### Which biaxial strain in the (0001) plane gives MgI2 (CdI2 type) the minimum direct gap I wanted

To find the biaxial strain in the (0001) plane that brings the minimum direct gap of MgI2 (CdI2 type) to 3.791 eV (within 0.020 eV), I ran a series of revPBE+D3(BJ) calculations in Quantum ESPRESSO. The crystal structures come from a prior PBE+D3(BJ) relaxation. My runs are limited to -2, -1, 0, +1 and +2 %, with nothing in between.

I started at -1 % and got 4.002 eV. This is above the target, but one run isn't enough to know where to go, so the second run was at +1 %, giving 3.782 eV. That meets the target: at +1 % I get 3.782 eV, after two runs in total. Between the runs, an interpolation puts exactly 3.791 eV at about +0.92 %.